The volume per atom of PdPb2 (I4/mcm) was calculated with SIESTA at the PBE level for several values of the biaxial strain in the (001) plane, until a value of 24.81 Å³ was reached within 0.02 Å³. Only the settings -1, -0.5, 0, +0.5 and +1 % could be sampled in the calculations.

A first run at 0 % gave 24.68 Å³. The value obtained so far was too low. Since stretching a crystal usually gives it more volume, the search moved to +0.5 %, which gave 24.80 Å³. With this value, the target is reproduced within the tolerance, and the search was terminated.